# Finding the share of Te replaced by Se at which CdTe (zinc blende) reaches a target transverse speed of sound

In this protocol the share of Te replaced by Se is varied until the transverse speed of sound of CdTe (zinc blende), calculated with PBE in VASP, matches 1.56 km/s within 0.01 km/s. Only the settings 0, 25, 50, 75 and 100 % are admissible in the runs, which means that the search proceeds over these values alone.

At 25 %, the starting point of the search, the result is 1.58 km/s. The result lies above the target. One run alone does not reveal the direction in which to move, so we try 50 % next and obtain 1.59 km/s. The previous step led in the wrong direction. We therefore continue at 0 %, on the opposite side, where the result is 1.56 km/s. With this value inside the tolerance, the search is complete after three runs.